The aim here is to find the share of Ta replaced by Nb that gives TaNO (P2_1/c) a lattice parameter a of 5.053 Å, within 0.002 Å. I ran the calculations with PET-OMat-S in UPET. The settings are limited to 0, 25, 75 and 100 %, so any run has to use one of them.

The search began at 25 %, with a result of 5.022 Å.

The result lies below the target, but one run says nothing about the direction, so I added a run at 100 %. That gave 5.053 Å.

Since this lies within the tolerance, no further runs were needed. The search took two runs in total.